Goal: find the biaxial strain in the (11-20) plane that brings the strain normal to the plane of Ba2AuPtAs2 (P-6m2) to -0.5 %, give or take 0.1 %. Method: PET-MAD-S 1.6, code: UPET 0.3.1. Calculations can be done at -1.5, -0.75, +0.75 and +1.5 %, and at no other setting.

The first run, at -1.5 %, gives 1.0 %. The current result is too high. It helps to recall that a crystal that is stretched in a plane usually gets thinner across it. Following that, we moved to +0.75 %, with a result of -0.6 %. This is within the tolerance, and the search is complete after two runs. If we interpolate between the runs, the setting for exactly -0.5 % comes out near +0.609 %.